# Searching among crystals that contain indium for a crystal with a chosen elastic constant C11

This search looks among 10 crystals that contain indium for an elastic constant C11 of 86.59 GPa within 2.00 GPa. Each candidate is calculated in turn with GFN1-xTB in tblite.

Listed here is mean nearest-neighbour distance for the candidates, as found in earlier calculations.

```json
[
  {"candidate": "In5SbP4 (I-4)", "mean nearest-neighbour distance (Å)": 2.603},
  {"candidate": "GaInAsP (P-4m2)", "mean nearest-neighbour distance (Å)": 2.490},
  {"candidate": "In6AsP5 (P-4m2)", "mean nearest-neighbour distance (Å)": 2.588},
  {"candidate": "GaIn4AsP4 (R3m)", "mean nearest-neighbour distance (Å)": 2.531},
  {"candidate": "In6P5N (P31m)", "mean nearest-neighbour distance (Å)": 2.454},
  {"candidate": "Sc2Ga5InN8 (P-42m)", "mean nearest-neighbour distance (Å)": 1.961},
  {"candidate": "GaIn6P7 (R3m)", "mean nearest-neighbour distance (Å)": 2.545},
  {"candidate": "AlIn4P5 (I-4m2)", "mean nearest-neighbour distance (Å)": 2.523},
  {"candidate": "InB3N4 (P-43m)", "mean nearest-neighbour distance (Å)": 1.720},
  {"candidate": "AlInP2 (P3m1)", "mean nearest-neighbour distance (Å)": 2.437}
]
```

For crystals that contain indium, earlier results indicate that elastic constant C11 mostly falls where mean nearest-neighbour distance is larger. The search uses this to pick candidates.

The first candidate is GaIn4AsP4, with an elastic constant C11 of 100.14 GPa. Since the result is too high, In5SbP4 is chosen next for its larger mean nearest-neighbour distance of 2.603 Å, and it gives 85.49 GPa. Being within the tolerance, this crystal concludes the search.